Finding the biaxial strain in the (001) plane at which CrCuF4 (Cmmm) reaches a set density

The task is to find the biaxial strain in the (001) plane at which CrCuF4 (Cmmm) has a density of 4.19 g/cm³, to within 0.01 g/cm³. I use CHGNet 0.3.0 in the chgnet package for the runs. In this workflow I am limited to the settings -2.4, -1.2, 0, +1.2 and +2.4 %.

At +2.4 %, the first calculation yields 4.07 g/cm³. At this point the result was too low. It is known that stretching a crystal usually lowers its density, so the next run used 0 % and gave 4.18 g/cm³. The value is within the tolerance, which completes the search in two runs.